### A search among crystals that contain fluorine for a given electronic permittivity

A search was undertaken among 9 crystals that contain fluorine for an electronic permittivity of 2.91, within 0.06. Candidates are treated individually, with PBE in Quantum ESPRESSO 7.5.

The table below records the minimum direct gap of the candidates, taken from earlier calculations.

| candidate | structure | minimum direct gap (eV) |
|---|---|---|
| PbClF | P6_3/mmc | 3.622 |
| YF3 | ReO3 type | 7.601 |
| Rb2TeF6 | Fm-3m | 4.181 |
| Rb2SnF6 | P-3m1 | 5.241 |
| RbKCa2F6 | Fm-3m | 6.279 |
| BaBrF | P4/nmm | 4.869 |
| BaIF | P4/nmm | 4.079 |
| ScHF2 | P4/mmm | 3.058 |
| BaCdF4 | P4/mmm | 3.917 |

For crystals that contain fluorine, a larger minimum direct gap has mostly been accompanied by a lower electronic permittivity in earlier results. This relation is used to direct the search. The search started from PbClF, for which the calculated electronic permittivity is 4.54. The last result is too high, so a crystal with a larger minimum direct gap was taken next: RbKCa2F6, with a minimum direct gap of 6.279 eV. It gave 2.07. From a linear estimate through the last two points, a minimum direct gap of about 5.375 eV is expected to meet the target. Rb2SnF6, with 5.241 eV, lies closest, and it gave 2.09. Because the result is too low, a candidate with a smaller minimum direct gap followed, namely BaCdF4 with 3.917 eV. The calculated value is 2.61. The search is complete, and it has not produced a match. Taking the results to date and the guiding rule into account, the minimum direct gap of the wanted crystal should be between 3.622 eV and 3.917 eV. The untried candidates do not include any with a value in that interval. The closest result obtained was 2.61, for BaCdF4.